### Selecting from crystals that contain antimony by Young's modulus

This workflow searches 11 crystals that contain antimony for one whose Young's modulus equals 95.5 GPa to within 3.0 GPa, calculating candidates one after another with PBEsol in VASP.

For each candidate, the mean nearest-neighbour distance is known from previous calculations. The values are as follows.

```
candidate      structure  mean nearest-neighbour distance (Å)
GaIn3Sb4            Pmm2                                2.739
Ca2BiSbO6           C2/m                                2.097
BaSbPO2           P4/mmm                                2.382
NaSrSb      half-Heusler                                3.277
ScAg2SbS4           P2/m                                2.648
Al4Sb3As            Amm2                                2.574
Al2GaSbP2           Imm2                                2.430
Al3GaSb3As           R3m                                2.560
AlGa2Sb2As          Imm2                                2.525
TaSbO5              Cmcm                                1.896
Ga4SbAs3          P6_3mc                                2.478
```

The choice is guided by earlier results for crystals that contain antimony, where the Young's modulus is mostly lower when the mean nearest-neighbour distance is larger.

For TaSbO5, the first crystal calculated, the Young's modulus is 206.0 GPa. With the last result too high, ScAg2SbS4 is chosen next for its larger mean nearest-neighbour distance of 2.648 Å. Its calculation gives 58.8 GPa. The linear estimate from the last two results is a mean nearest-neighbour distance of about 2.461 Å. Among those left, Ga4SbAs3 lies closest (2.478 Å) and gives 94.8 GPa. With this value the crystal meets the requirement, and no further candidates need to be calculated.